This entry follows a search among 12 crystals that contain palladium for a maximum atomic spin moment of 3.0 μB, to within 0.1 μB. Each candidate was calculated in turn with LDA in VASP.

For reference, here is the mean nearest-neighbour distance of every candidate, taken from previous calculations.

```
candidate,structure,mean nearest-neighbour distance (Å)
Fe7Pd,Im-3m,2.4405
CoPdRu2Si2,P-6m2,2.3869
MnFe2Ni2Pd3,Pmmm,2.5179
Fe4Co3Pd,Im-3m,2.4442
CoPd6Si,P4/mmm,2.6592
Fe2PdPt,Pmmm,2.6256
CoNi3PdPt3,P-4m2,2.5325
CoNi4PdPt2,Pmmm,2.5036
CrPdSeO,Cm,2.0587
Fe3Pd4Pt,I4/mmm,2.6139
FePd3Pt4,P-4m2,2.6836
FePd,P4/mmm,2.6176
```

Within crystals that contain palladium, the mean nearest-neighbour distance and the maximum atomic spin moment have mostly risen together in earlier results: a larger mean nearest-neighbour distance, a larger maximum atomic spin moment. That helps decide where to look.

1. A first calculation for FePd yields a maximum atomic spin moment of 2.7 μB.
2. The result lies below the target. We therefore moved to a larger mean nearest-neighbour distance and tried FePd3Pt4 (2.6836 Å), which gives 3.0 μB.

That settles it. This crystal is the one looked for, after two runs in total.